## Finding the strain along [0001] under uniaxial stress that gives HfB2 (P6/mmm) a target maximum zone-centre phonon frequency without LO shift

The aim was a maximum zone-centre phonon frequency without LO shift of 815 cm⁻¹ for HfB2 (P6/mmm), to within 3 cm⁻¹, by adjusting the strain along [0001] under uniaxial stress. The calculations used PBE in CP2K. Calculations can only be run at the following settings: -3, -1.5, 0, +1.5 and +3 %.

At -1.5 %, the calculation gives 790 cm⁻¹. Too low, but with only one run the direction is unknown. A run at 0 % gave 805 cm⁻¹. Drawing a straight line through the two most recent points puts the target near +1.0 %, so the next run is at +1.5 %, the closest setting available, and it yields 816 cm⁻¹. With the result inside the tolerance, the search stops at this point.